The question addressed here was at which biaxial strain in the (001) plane the mean nearest-neighbour distance of K4AlCuF8 (C2/m) would equal 2.1020 Å to within 0.0010 Å. It was answered with PBEsol calculations in GPAW. The grid of settings comprised -3, -2, -1 and 0 % only.

The first run, at -3 %, gave 2.0929 Å. Because stretching a crystal usually moves its atoms apart, and the result up to that point was too low, -2 % was chosen next. It gave 2.1021 Å. This was within the tolerance, and the search ended.